Which of the films with (110) faces has the ionisation energy we want

So we have 11 films with (110) faces to pick from. Target ionisation energy: 5.6 eV, tolerance 0.2 eV. Calculations are r2SCAN in VASP 6.6.1, one crystal at a time. Structures first, then these numbers. The structures were relaxed with PBEsol.

Here is what earlier calculations give for the band gap of each candidate.

| candidate | crystal structure | film | band gap (eV) |
|---|---|---|---|
| GaP(110) | zinc blende | 9.6 Å | 1.19 |
| SnSeS(110) | I4_1md | 10.6 Å | 0.81 |
| Ge2N2O(110) | Cmc2_1 | 19.7 Å | 2.56 |
| MgF2(110) | rutile | 13.1 Å | 6.85 |
| SiGeO4(110) | I4_1md | 6.5 Å | 3.53 |
| Al2SbAs(110) | – | 8 Å, Sb at the surface | 0.74 |
| PbSnS2(110) | P4/mmm | 5.8 Å | 1.67 |
| GaSb(110) | zinc blende | 17.3 Å | 0.68 |
| AlAs(110) | zinc blende | 10.0 Å | 1.07 |
| GaAs(110) | zinc blende | 8.0 Å | 1.25 |
| NaBr(110) | rock salt | 16.7 Å | 4.49 |

For films with (110) faces, a larger band gap mostly goes with a higher ionisation energy. That is what earlier results show. So it guides our choice.

First candidate: NaBr(110). Result: 6.2 eV.

Too high. So next we want a smaller band gap. That's SiGeO4(110), at 3.53 eV. It gives 8.9 eV.

The result for SiGeO4(110) moved away from the target. That goes against the rule of thumb. So the band gap isn't all that counts. We keep going. To bring the value down, I pick Al2SbAs(110), with a smaller band gap (0.74 eV), and get 5.0 eV.

A linear estimate from the last two results says: band gap near 1.17 eV. The nearest candidate left is GaP(110), with 1.19 eV. Result: 5.6 eV.

So this is the crystal we were looking for.